Our question concerns SrAlSiH (P3m1): which biaxial strain in the (0001) plane yields a density of 3.29 g/cm³ within 0.01 g/cm³? We proceed by running PBEsol calculations in GPAW. Calculations are available only at -2.25, -1.5, -0.75 and 0 %, so the answer has to be one of these settings.

The search opens with a run at 0 %, which gives 3.23 g/cm³. Because stretching a crystal usually lowers its density and the current value is too low, the search moves to -0.75 %. The result there is 3.26 g/cm³. Drawing a straight line through the last two results, we expect the target near -1.50 %. We therefore run at -1.5 %, the closest available setting, and obtain 3.29 g/cm³. We have thus reached 3.29 g/cm³ within the tolerance, and the search finishes here.